Worked exercise: using PBEsol in VASP, determine the volume per atom for which the pressure of Cd (diamond) equals -1.5 GPa to within 0.2 GPa. Only the settings 26.694, 29.403, 30.74, 32.076, 33.413, 34.749, 36.086 and 37.422 Å³ can be computed. Intermediate values are not available.

The opening run is made at 30.74 Å³, and it returns 2.9 GPa. As the current value is too high and a smaller volume means a higher pressure, the search moves to 34.749 Å³. This gives -0.5 GPa. Drawing a straight line through the two most recent results, we expect the target near 35.9 Å³. We therefore run at 36.086 Å³, the closest setting to hand, and obtain -1.1 GPa. From a linear estimate, about 37.0 Å³ should hit the target. The closest available setting is 37.422 Å³, and its result is -1.6 GPa. This lies within the tolerance, so we are finished after four runs.

Collecting the runs together in the order in which they were made gives the following table.

```
volume per atom (Å³)  pressure (GPa)
30.74                            2.9
34.749                          -0.5
36.086                          -1.1
37.422                          -1.6
```